# Among crystals that contain gallium: a crystal with a target mean nearest-neighbour distance

A mean nearest-neighbour distance of 2.4125 Å is wanted, within 0.0300 Å. The candidates are 9 crystals that contain gallium. Each is calculated in turn, with SevenNet-0+D3(BJ) in SevenNet.

Known values of mean atomic mass are given for all candidates in the following table.

```
candidate	mean atomic mass (u)
GaAlAs2 (P-4m2)	62
Ga2In2SbAs3 (R3m)	89
Ga2TeSe (P-6m2)	87
GaAlN2 (P3m1)	31
Al3GaSbAs2P (Amm2)	57
GaInAs2 (R3m)	84
TaGaO4 (P2/c)	52
LiGaO2 (P4_12_12)	27
Ga2O3 (C2/m)	37
```

Earlier results for crystals that contain gallium show that those with a higher mean atomic mass mostly have a larger mean nearest-neighbour distance. This is used to guide the choice. For LiGaO2, taken first, a mean nearest-neighbour distance of 1.8702 Å is found. Too low a value is found. Next comes GaAlAs2, whose mean atomic mass is higher, at 62 u. The result is 2.4533 Å. The last two results are joined by a straight line. It meets the target near a mean atomic mass of 60 u. So Al3GaSbAs2P is taken, at 57 u, and gives 2.4189 Å. This crystal is accordingly the one looked for, and no further crystals are examined.